Finding the biaxial strain in the (0001) plane that gives NaTlO (P6_3mc) a target minimum direct gap

Runs with PBEsol in VASP are used to find the biaxial strain in the (0001) plane at which the minimum direct gap of NaTlO (P6_3mc) equals 1.59 eV within 0.01 eV. Calculations are available only at the following settings: -0.5, 0, +0.5 and +1 %.

A first calculation at 0 % yields 1.56 eV. The value is below the target, but the direction is not yet known, so we try −0.5 %. This gives 1.59 eV. This lies within the tolerance of the target, so the search ends after two runs.